We look for a crystal among 12 crystals of 5 elements whose formation energy is -2.2851 eV/atom, to within 0.0900 eV/atom. Each candidate is calculated in turn, using SevenNet-l3i5 in SevenNet 0.13.0.

Earlier calculations provide one mean nearest-neighbour distance per candidate. The table lists these values.

| candidate | structure | mean nearest-neighbour distance (Å) |
|---|---|---|
| Mg4SiGeSn2N8 | P1 | 1.940 |
| Ga4In2Sb3As2P | Pm | 2.557 |
| ScAlGaBiO6 | R3 | 1.998 |
| CaZrSnPbO6 | F-43m | 2.232 |
| ZrHfTi2Pb4O12 | I4mm | 2.053 |
| LaYTaNbO8 | P2 | 2.008 |
| Ga5InSb3As2P | Cm | 2.530 |
| TaNb3Ge4Bi2Sb2 | I4mm | 2.787 |
| TiCrCoNiSb2 | R3m | 2.521 |
| LaTaSiGeO8 | I-4m2 | 1.804 |
| Al3GaIn2As3N3 | Cm | 2.098 |
| Sc4AlGa3In2N10 | Cm | 2.192 |

Earlier results for crystals of 5 elements show that those with a larger mean nearest-neighbour distance mostly have a higher formation energy. This trend guides the choice of candidates.

The calculation for TaNb3Ge4Bi2Sb2 comes first. It yields -0.2011 eV/atom. The result exceeds the target. So we choose CaZrSnPbO6, whose mean nearest-neighbour distance is smaller at 2.232 Å. Its result is -2.2388 eV/atom. The search stops at CaZrSnPbO6. Its value of -2.2388 eV/atom lies close enough to -2.2851 eV/atom.